Adjustment of the volume per atom of SnO2 (Fd-3m) by variation of strain along [110] under uniaxial stress

Calculations with HSE06 in VASP were used to establish at which strain along [110] under uniaxial stress the volume per atom of SnO2 (Fd-3m) comes to 14.744 Å³, with a tolerance of 0.010 Å³. Calculations are available only at -3.6, -2.4, -1.2 and 0 %.

An initial calculation at 0 % resulted in 14.843 Å³.

Because stretching a crystal usually gives it more volume, a result that is too high indicates on which side the next setting lies. −1.2 % was therefore run, giving 14.746 Å³.

The target of 14.744 Å³ is thereby met within the tolerance, and the search was stopped.